The task is to find, among 9 crystals of four elements, a crystal whose band gap is 2.65 eV to within 0.20 eV. I run PBE0@PBE calculations in GPAW 26.7.0 for one candidate after another. For the structures themselves I relied on a prior relaxation with PBEsol.

The table below gives the mean atomic mass of each candidate, which is known in advance.

```
candidate,structure,mean atomic mass (u)
Mg4Te2SeS,Aem2,58
CaAg2GeO4,I-42m,49
Li3Al2GaO6,C2/m,20
Bi2SeCl2O,P-4m2,97
Li3AlGa2O6,C2/m,24
LiNbZnO4,P4_122,33
Si3Ge2SnN8,Pm,33
ZrHfGe2O8,I-4,45
BaSrZr2O6,Fm-3m,50
```

For crystals of four elements, earlier results suggest that the band gap is mostly smaller where the mean atomic mass is higher. I let this guide the search. My first calculation is for BaSrZr2O6, and it gives 5.77 eV. That is too high, so I turn to a crystal with a higher mean atomic mass: Bi2SeCl2O, whose mean atomic mass is 97 u. It gives 2.48 eV. This candidate is the one I wanted, found after two runs.